Searching crystals that contain vanadium for a target degree of spin polarisation near the Fermi level

We calculate the degree of spin polarisation near the Fermi level of 11 crystals that contain vanadium one after another, with WC in SIESTA, until one lands within 3 % of 88 %. These calculations use structures relaxed earlier with PBE. The mean atomic mass of each candidate, known beforehand, appears below.

| candidate | mean atomic mass (u) |
|---|---|
| VGe2B (R3m) | 51.8 |
| La2VRuO6 (P4/mmm) | 52.6 |
| TiVO4 (Imm2) | 27.1 |
| VWO4 (Cmmm) | 49.8 |
| VNiSi (half-Heusler) | 45.9 |
| LaVSO2 (P4/mmm) | 50.8 |
| Nb2VN3 (Immm) | 46.5 |
| VCo2Pb (Heusler) | 94.0 |
| VCo2Si (Heusler) | 49.2 |
| VO2 (rutile) | 27.6 |
| TiVO4 (I-4m2) | 27.1 |

For crystals that contain vanadium, earlier results link a higher mean atomic mass to a lower degree of spin polarisation near the Fermi level in most cases. The search uses this to pick candidates.

For VO2, the first candidate, the calculation gives 98 %.

The value is too high. Next comes VNiSi, with a higher mean atomic mass of 45.9 u, and it gives 87 %.

This crystal meets the target of 88 %. The search ends after two runs.